## Looking among crystals that contain hafnium for one with the wanted formation energy

Using MACE-MPA-0 in MACE 0.3.16, the formation energy of 10 crystals that contain hafnium is calculated one at a time until one comes to -2.852 eV/atom, within 0.100 eV/atom. For reference, these are the mean nearest-neighbour distances of the candidates, known from earlier calculations:

| candidate | structure | mean nearest-neighbour distance (Å) |
|---|---|---|
| KLaHfBiO6 | F-43m | 2.25 |
| ZrHfTi2N4 | Cm | 2.16 |
| ZrHf2Nb3N6 | P3m1 | 2.23 |
| HfSn3Se8 | R-3m | 2.73 |
| Sr3HfSn2O9 | P4/mmm | 2.22 |
| Ba3HfTi2O9 | P4mm | 2.17 |
| Hf2VCo | P4/mmm | 2.77 |
| Hf3V2N5 | Immm | 2.16 |
| Hf2SiSnO8 | Cmm2 | 1.93 |
| HfNbO4 | I4_1/amd | 2.19 |

Earlier results for crystals that contain hafnium show that those with a larger mean nearest-neighbour distance mostly have a higher formation energy, so I used that to guide the choice.

Starting with Hf2VCo, the result was -0.136 eV/atom.

That is too high, so the next candidate has a smaller mean nearest-neighbour distance: ZrHfTi2N4, with 2.16 Å. It gave -1.745 eV/atom.

Since the result is above the target, I moved to a smaller mean nearest-neighbour distance and took Hf2SiSnO8 (1.93 Å), which gave -2.906 eV/atom.

Since that is close enough to -2.852 eV/atom, this crystal is the one the search was meant to find, and the search ends after three runs.